# The density of W3MoSe8 (Pmm2) as a function of strain along [010] under uniaxial stress

Using the unnamed code with PBE+D3(BJ), we search for the strain along [010] under uniaxial stress giving W3MoSe8 (Pmm2) a density of 8.732 g/cm³, within 0.010 g/cm³. Any run has to use one of 0, +1.2, +2.4 and +3.6 %.

Starting at 0 %, the calculation yields 8.930 g/cm³. The value so far is too high. Since stretching a crystal usually lowers its density, the next run uses +1.2 %, which gives 8.834 g/cm³.

Drawing a straight line through the last two points puts the target near +2.5 %. We run the closest available setting, +2.4 %, and get 8.739 g/cm³. This lies within the tolerance of the target, so the search ends after three runs.